The effective hole mass of crystals that contain nitrogen: a targeted screening

The task is to find, among 10 crystals that contain nitrogen, a crystal with an effective hole mass of 1.056 mₑ to within 0.060 mₑ. Each candidate is calculated in turn with PBEsol in CP2K 2026.2.

For each candidate, the band gap has already been calculated, and these values are collected in the following table.

```
candidate     structure  band gap (eV)
KTeCN              Pbcm          2.582
AlGa2P2N          I-4m2          0.562
Y3ScGaInN6           Cm          1.001
Al4N3F3              C2          2.896
AlGa4InN6            Cm          1.483
RbTaN2             R-3m          1.022
YSc3Al3In2N9       P31m          1.524
Sc4InN5            R-3m          0.375
ZrSiN2F2           Fdd2          3.048
K2Li2HfTiN4       I-42m          2.090
```

For crystals that contain nitrogen, earlier results indicate that the effective hole mass is mostly larger where the band gap is larger, and the search made use of this.

1. For the first candidate, ZrSiN2F2, the calculation gives 1.625 mₑ.
2. Since the result lies above the target, we turn to a crystal with a smaller band gap, namely K2Li2HfTiN4 (2.090 eV), which yields 1.019 mₑ.

The search thus ends with this crystal as the one that was sought.